To find the biaxial strain in the (11-20) plane giving Zn5CdSeS5 (P3m1) a density of 4.217 g/cm³ (tolerance 0.010 g/cm³), a series of MACE-MPA-0 calculations was carried out in MACE 0.3.16. Calculations are available only at -2, -1, 0, +1 and +2 %.

The initial calculation, at -2 %, returns 4.412 g/cm³. At this stage the result is too high. It is known that stretching a crystal usually lowers its density, so the search moved to 0 %, which gave 4.316 g/cm³. The last two runs, joined by a straight line, reach the target at approximately +2.1 %. The next run is therefore at +2 %, which gives 4.213 g/cm³. That is close enough to the target of 4.217 g/cm³, and the search stops after three runs.